### Volume per atom of ZnCd2PbSe4 (P3m1) as a function of pressure

Using PBE in Quantum ESPRESSO, runs at several settings of the pressure are made until the volume per atom of ZnCd2PbSe4 (P3m1) lies within 0.2 Å³ of 29.4 Å³. The available settings are limited to 0, 1.5, 3, 4.5 and 6 GPa.

The search begins at 0 GPa, with a result of 30.4 Å³. So far the value is too high. The next setting, 3 GPa, is chosen on the side indicated by the fact that pressure lowers the volume per atom, and it gives 28.4 Å³. A straight line through the two latest runs meets the target at roughly 1.5 GPa. The next run is therefore at 1.5 GPa, the nearest available setting, giving 29.3 Å³. This run is within the tolerance, and the search concludes after three runs.